For PtSnSeS3 (P3m1), the volume per atom depends on the biaxial strain in the (0001) plane. Using PBE+D3(BJ) in the unnamed code, we search for the biaxial strain in the (0001) plane that gives 21.204 Å³, within 0.020 Å³. Consider only -2.4, -1.6, -0.8 and 0 %, since runs at any other setting are not possible here.

At -0.8 %, the calculation yields 21.042 Å³.

The current result is too low. It is known that stretching a crystal usually gives it more volume. The search therefore moves to 0 %, which gives 21.201 Å³.

Since this agrees with the target 21.204 Å³ within the tolerance, the search stops here.